## Reaching a set band gap in NaCoO2 (R-3m) by changing the share of Co replaced by In

For NaCoO2 (R-3m), which share of Co replaced by In brings the band gap to 0.823 eV, within 0.010 eV? We calculate it with LDA, using CP2K 2026.2. The settings we can actually compute are 0, 33.3, 66.7 and 100 %, and no others.

We start at 33.3 % and get 0.856 eV. That is too high. One run does not tell us which way to go, so we try 0 % next and get 0.827 eV. The result matches 0.823 eV within the tolerance, which ends the search after two runs.